## FeCoSi4 (R-3m): control of the mean nearest-neighbour distance by variation of the pressure

For FeCoSi4 (R-3m), the pressure is sought at which a mean nearest-neighbour distance of 2.300 Å is obtained, with a tolerance of 0.004 Å. All runs were carried out with optB88-vdW in VASP. Runs can be carried out at 0, 5, 10 and 15 GPa and at no other settings.

At 0 GPa, a value of 2.332 Å is obtained. Because pressure usually brings the atoms closer together, and the current value is too high, the search was moved to 5 GPa. There, 2.310 Å was obtained. Although the last step was in the correct direction, it was too small. A run at 10 GPa, further along, yields 2.291 Å. Neither 5 GPa nor 10 GPa gives a result within the tolerance of the target, although these neighbouring settings bracket 2.300 Å. The closest result is that of 10 GPa, 2.291 Å. By linear interpolation, the target would be reached at about 7.6 GPa.